### Determination of the biaxial strain in the (001) plane at which Al2Ga2InAs5 (Cm) attains a given band gap

The question to be answered is at which biaxial strain in the (001) plane the band gap of Al2Ga2InAs5 (Cm) reaches 0.58 eV, within 0.01 eV. It is answered by calculations with PBE in VASP. The settings at which a calculation may be performed are restricted to -2, -1, 0, +1 and +2 %.

At +1 %, the calculation yields 0.48 eV.

As the result lies too low and one run gives no direction, a second calculation is carried out at -1 %. It yields 0.58 eV.

This value is accepted, as it lies within the tolerance of the target.